For AlGa3O6 (Cm), we seek the biaxial strain in the (001) plane that brings the band gap to 2.30 eV, allowing a deviation of 0.03 eV. The values come from VASP calculations with PBE. Before these calculations, all structures were relaxed with PBEsol. Calculations are available at -3, -1.5, 0, +1.5 and +3 % and at no other settings.

At 0 %, the starting point, the result is 2.70 eV. With only one value, and that one above the target, the direction of the next step is not yet known. A run at +3 % is therefore added, giving 2.31 eV. Here the result agrees with the target of 2.30 eV to within the tolerance, and the search closes after two runs.